**A target density of states near the Fermi level among crystals of space group C2/m**

The aim of this search is to find which of 10 crystals of space group C2/m has a density of states near the Fermi level of 0.45 states/eV per atom, within 0.01 states/eV per atom. The density of states near the Fermi level is calculated with optB88-vdW in CP2K 2026.2 for one candidate at a time. The geometries were taken from an earlier relaxation with PBEsol.

The mean atomic mass of every candidate is already known and is listed in the following table.

| candidate | mean atomic mass (u) |
|---|---|
| PtAs2 | 115 |
| SrHfRu4Si4 | 78 |
| In2Te | 119 |
| TiTaAl6 | 49 |
| WAs2 | 111 |
| Ti5C2N3 | 31 |
| Al5Ga | 34 |
| Zr2NbTe6 | 116 |
| Zr3Hf2N5 | 70 |
| WMoSi4 | 65 |

Earlier results for crystals of space group C2/m indicate that a higher mean atomic mass mostly goes together with a higher density of states near the Fermi level. The choice of candidates was based on this. The first calculation is made for Zr2NbTe6 and gives 0.55 states/eV per atom. The value exceeds the target, and the search therefore moves to a lower mean atomic mass. For SrHfRu4Si4, with a mean atomic mass of 78 u, the result is 0.47 states/eV per atom. A linear estimate from the two most recent results places the target near a mean atomic mass of 69 u. Among the crystals left, Zr3Hf2N5, with 70 u, is closest and yields 0.32 states/eV per atom. Within the three runs that were made, no crystal reached the target. The remaining window for the mean atomic mass, bounded by 70 u below and 78 u above, follows from the results and from the rule that directed the search, and none of the untried candidates lies inside it. The nearest value obtained was that of SrHfRu4Si4, 0.47 states/eV per atom.